Calculations with LDA in FLEUR are used to find the biaxial strain in the (0001) plane at which the band gap of SnS2 (P6_3mc) equals 0.962 eV to within 0.010 eV. Structural relaxation had already been done with r2SCAN+D3(BJ), and the calculations use those structures. Only the settings -1, 0, +1 and +2 % were available for the runs.

First, 0 % is tried, giving 1.076 eV. This is too high, and a single run does not show which way to go, so a second run is made at -1 %. It gives 1.141 eV. A straight line through the last two runs reaches the target at about +1.8 %. The nearest available setting is +2 %, and it gives 0.865 eV. Drawing a straight line through the last two results puts the target at about +0.9 %, so the next run is at +1 %, the nearest setting available. It gives 0.967 eV. Here the tolerance is met, and the search stops after four runs in total.